Here is a search problem. Which of these 9 crystals of space group P-42m has a refractive index of 2.45 to within 0.02? We answer it with the unnamed plane-wave code at the r2SCAN level, one candidate after another. Earlier calculations give the minimum direct gap for each candidate, as listed here.

```
candidate   minimum direct gap (eV)
Zr3HfO8                         4.8
HfTi3O8                         2.9
HfSn3O8                         2.5
LiTaCu2Te4                      1.6
ScAlIn2N4                       2.0
TaCuAg2Te4                      1.8
LiTaCu2Se4                      2.1
ScAlGa2N4                       3.4
LiTaCu2S4                       2.4
```

Among crystals of space group P-42m, a larger minimum direct gap has mostly gone with a lower refractive index in earlier results, which tells us where to look.

1. Starting with LiTaCu2Se4, we get 2.27.
2. Since the result is too low, LiTaCu2Te4 comes next. Its minimum direct gap of 1.6 eV is smaller. The calculation gives 2.56.
3. The last two results define a straight line that meets the target at a minimum direct gap of around 1.8 eV. The nearest remaining crystal is TaCuAg2Te4 (1.8 eV), which gives 2.65.
4. The value for TaCuAg2Te4 went the wrong way. This shows that the minimum direct gap is only a rough guide. Since the result exceeds the target, the next candidate has a larger minimum direct gap. This is ScAlIn2N4 (2.0 eV), which gives 2.46.

That matches the target of 2.45, so the search ends with this crystal.